Among 13 crystals of space group Pnnm, a crystal with a volume per atom of 20.63 Å³, within 2.00 Å³, was sought by calculating the volume per atom of one candidate after another with PBE in VASP 6.6.1. The mean atomic mass of each candidate is already known and is listed in the following table.

\begin{tabular}{lr}
\hline
candidate & mean atomic mass (u) \\
\hline
LiSi2 & 21.04 \\
InSb2 & 119.45 \\
AsP2 & 45.62 \\
Si2B & 22.33 \\
Ga2S & 57.17 \\
NiSi2 & 38.29 \\
PtC2 & 73.03 \\
Cs2Cl & 100.42 \\
BN2 & 12.94 \\
Sr2W & 119.69 \\
K2Cd & 63.54 \\
Si2N & 23.39 \\
SbS2 & 61.96 \\
\hline
\end{tabular}

Earlier results for crystals of space group Pnnm show that those with a higher mean atomic mass mostly have a larger volume per atom, and this trend guided the choice.

1. Starting with Cs2Cl, the calculation gives a volume per atom of 63.56 Å³.
2. This is too high, so a crystal with a lower mean atomic mass is taken next: BN2, with a mean atomic mass of 12.94 u. It gives 5.90 Å³.
3. The straight line connecting the two most recent results reaches the target at a mean atomic mass of about 35.29 u, so NiSi2, with 38.29 u, is calculated next. It gives 13.72 Å³.
4. Drawing a straight line through the last two points suggests a mean atomic mass of roughly 60.69 u, and SbS2, at 61.96 u, is the closest candidate left. Its value is 25.11 Å³.
5. A straight line through the last two results puts the target at a mean atomic mass of about 52.65 u. Of the remaining candidates, Ga2S comes closest with 57.17 u, and it gives 22.54 Å³.

This crystal is therefore the one that was sought, and the search ended there.